This search uses PBE in CP2K to find out at which thickness of a hydrogen-capped film with (110) faces the ionisation energy of GeSn (zinc blende) comes to 4.721 eV, within 0.020 eV. For this, the options are 4.4, 6.6, 8.8 and 11 Å, with nothing outside that list.

First up is 11 Å, giving 4.542 eV.

Run one used an extreme setting, and its value was too low. That leaves settings on one side only, and 6.6 Å comes next, giving 4.734 eV.

Close enough to 4.721 eV, so no further runs are needed.